Our candidates are 8 crystals of space group P4_2/mnm. The goal is a band gap of 1.0 eV, within 0.1 eV. Each calculation uses LDA in GPAW 26.7.0 and covers one crystal. We did not relax the structures with the same method. That step was done with HSE06.

For each candidate we already know the mean atomic mass. The table lists it.

```
candidate	mean atomic mass (u)
MgS	28
BeO	13
BeS	21
MgTe	76
CdS	72
MgSe	52
CaC2	21
ZnS	49
```

Earlier results give us a rule of thumb for crystals of space group P4_2/mnm. When the mean atomic mass is higher, the band gap is mostly smaller. This guides which candidate we try.

The first candidate is MgS. Its band gap comes out as 3.1 eV.

Too high. The next candidate should have a higher mean atomic mass. We choose MgSe, whose mean atomic mass is 52 u, and get 2.4 eV.

We are above the target. So we look for a higher mean atomic mass. CdS, at 72 u, gives 1.0 eV.

The search is over after three runs: this crystal is the one we were looking for.